Finding the strain along [100] under uniaxial stress that gives AlGa2SbAs2 (Imm2) the wanted band gap

Using VASP with revTPSS, I searched for the strain along [100] under uniaxial stress at which the band gap of AlGa2SbAs2 (Imm2) comes to 0.56 eV, within 0.01 eV. The crystal structures were relaxed with r2SCAN beforehand. For this check, the available settings are 0, +0.75, +1.5 and +2.25 %, so the answer has to come from one of those.

Run 1 at 0 % comes out at 0.59 eV. First run: an extreme setting, and the value is too high. There is nothing further out in that direction, so the search moves the other way. +1.5 % gives 0.53 eV. A straight line through the last two runs reaches the target at about +0.75 %. The nearest available setting is +0.75 %, which gives 0.56 eV. That meets the target of 0.56 eV within the tolerance. The search is finished.